### Finding a target minimum direct gap among crystals of space group Cmc2_1

Here we have 10 crystals of space group Cmc2_1. We want one whose minimum direct gap is 2.7 eV, give or take 0.1 eV. The runs use HSE06@PBE in GPAW, one candidate at a time. We did not relax the structures again. They had been relaxed with r2SCAN before. For each candidate we already know the mean atomic mass:

```
candidate  mean atomic mass (u)
AuSi2N3                    49.2
Mg2ZnSe2S                  50.7
Li2S3                      22.0
Mg2HgSe2S                  73.2
Mg2CdSe2S                  58.5
Zn3Se2S                    64.4
Zn3Te2S                    80.6
Cs2Te3                    129.7
Zn2CdSe3                   80.0
Li2GeO3                    22.4
```

Earlier results hold a useful hint for crystals of space group Cmc2_1. Those with a higher mean atomic mass tend to have a smaller minimum direct gap. So the mean atomic mass guides the search.

Our first choice is AuSi2N3. The calculated minimum direct gap is 2.9 eV. This is too high. So we pick a crystal with a higher mean atomic mass: Mg2ZnSe2S, with 50.7 u. It gives 3.5 eV. Against the rule of thumb, Mg2ZnSe2S takes us away from the target. The mean atomic mass is not the only factor. The search continues. Since the result is too high, Mg2HgSe2S is chosen for its higher mean atomic mass (73.2 u). It gives 2.5 eV. Linear estimate puts the mean atomic mass at about 68.7 u, so Zn3Se2S (64.4 u) is next. It gives 2.7 eV. So this is the crystal we were looking for.